# Finding the strain along [010] under uniaxial stress that gives Hf4Ti3N7 (C2/m) a chosen density

Calculations with PBEsol in VASP 6.6.1 are used to find the strain along [010] under uniaxial stress at which Hf4Ti3N7 (C2/m) has a density of 10.65 g/cm³, to within 0.01 g/cm³. At settings other than -2, -1, 0, +1 and +2 %, no runs could be done.

The search begins at 0 %, and the result there is 10.72 g/cm³. Up to this point the value was too high. It is known that stretching a crystal usually lowers its density, so the search moved to +1 % and obtained 10.67 g/cm³. Going in the same direction, the next run is at +2 %, since the last step was not large enough. The result is 10.62 g/cm³. Both +1 % and +2 % miss the target of 10.65 g/cm³, one from above and one from below, and no setting lies between them. The closer one is +1 %, which gave 10.67 g/cm³. Drawing a straight line between the two results gives about +1.4 % for the target.

The table below lists all runs described above, in the order in which they were made.

| strain (%) | density (g/cm³) |
|---|---|
| 0 | 10.72 |
| 1 | 10.67 |
| 2 | 10.62 |